Here the task is to find the pressure that brings the elastic constant C11 of ZrN (rock salt) to 598 GPa, with a tolerance of 5 GPa. The runs are done with PBEsol in VASP 6.6.1. For this question I work with the settings 0, 2.5, 5 and 10 GPa only, because those are the ones at which a run can be done.

Starting at 0 GPa, I find 583 GPa. Since the first run sat at the edge of the range and fell short, I can only move in one direction. I take 2.5 GPa and obtain 608 GPa. The search stops here without success. The results for 0 GPa and 2.5 GPa enclose 598 GPa, but both fall outside the tolerance. Of the two, 2.5 GPa comes closest with 608 GPa. A linear estimate between them gives about 1.5 GPa.